Search for a target minimum direct gap among crystals that contain antimony

The aim is to find which of 14 crystals that contain antimony has a minimum direct gap of 2.93 eV, within 0.20 eV. The minimum direct gap is calculated for one candidate at a time with HSE06@PBE in GPAW 26.7.0. The crystal structures had been relaxed with PBEsol before these calculations. The following table gives the known mean atomic mass of every candidate.

| candidate | mean atomic mass (u) |
|---|---|
| Sb2O3 (Pccn) | 58 |
| Li2TaSbO6 (R-3) | 41 |
| GaBSbP (P3m1) | 58 |
| NaSbO3 (Pnma) | 39 |
| AlGa3Sb2As2 (Pmm2) | 79 |
| AlSb (wurtzite) | 74 |
| Ba2LuSbO6 (Fm-3m) | 67 |
| Ga4Sb2AsP (Cm) | 79 |
| Al5InSb6 (P31m) | 82 |
| LiZr2SbO6 (C2/m) | 41 |
| Li3SbS3 (R3c) | 34 |
| ZnSb (Pbca) | 94 |
| Na3Sb (Fm-3m) | 48 |
| Al2GaSbP2 (Imm2) | 51 |

Among crystals that contain antimony, a higher mean atomic mass has mostly gone together with a smaller minimum direct gap in earlier results, and the choice was made accordingly. The first calculation is for Li3SbS3 and gives 3.37 eV. Because the result is too high, NaSbO3 is calculated next, as its mean atomic mass of 39 u is higher. It gives 2.81 eV. The search ends here, as this crystal fits the target. In total, two runs were made.